Goal for TiSi (Cmmm): find the pressure that gives a Fermi velocity of 4.681 ×10⁵ m/s, to within 0.020 ×10⁵ m/s. Runs are done in FLEUR at the WC level. All calculations start from structures relaxed with PBEsol. Calculations are limited to 0, 2.5, 5 and 7.5 GPa.

Run 1, at 0 GPa, yields 4.369 ×10⁵ m/s. First run used the outermost setting, and the value was too low. That leaves settings on one side only. Next: 5 GPa, which gives 4.578 ×10⁵ m/s.

On a linear estimate the target lies at about 7.5 GPa. The closest setting that can be run is 7.5 GPa: 4.690 ×10⁵ m/s. This meets the target of 4.681 ×10⁵ m/s. Search ends.